This search identifies, among 15 crystals of space group R3 that contain oxygen, a crystal whose density equals 8.9 g/cm³ within 0.1 g/cm³, calculating one candidate at a time (PET-OMAD-S, UPET).

Known values of mean atomic mass for all candidates are given below.

| candidate | mean atomic mass (u) |
|---|---|
| MgCdSn2O6 | 47.01 |
| Mg2TiGeO6 | 26.51 |
| TiCd2SnO6 | 48.74 |
| AlIn3O6 | 46.74 |
| Na2HfMoO6 | 41.64 |
| Sc3Ga3WO12 | 37.89 |
| ScAlGa2O6 | 30.74 |
| Li7SbO6 | 19.02 |
| Nb2PbO6 | 54.33 |
| Na2ZrMoO6 | 32.91 |
| Na2TiMoO6 | 28.58 |
| Al2GaInO6 | 33.45 |
| Sc2AlInO6 | 32.77 |
| Sc2GaInO6 | 37.04 |
| MgCdW2O6 | 60.04 |

Earlier results show that crystals of space group R3 that contain oxygen with a higher mean atomic mass mostly have a higher density. The selection follows this trend.

1. Sc3Ga3WO12 is tried first, with a density of 5.8 g/cm³.
2. Since the value lies below the target, we turn to MgCdW2O6, whose mean atomic mass is higher at 60.04 u. It gives 8.8 g/cm³.

The search stops here: this is the crystal sought.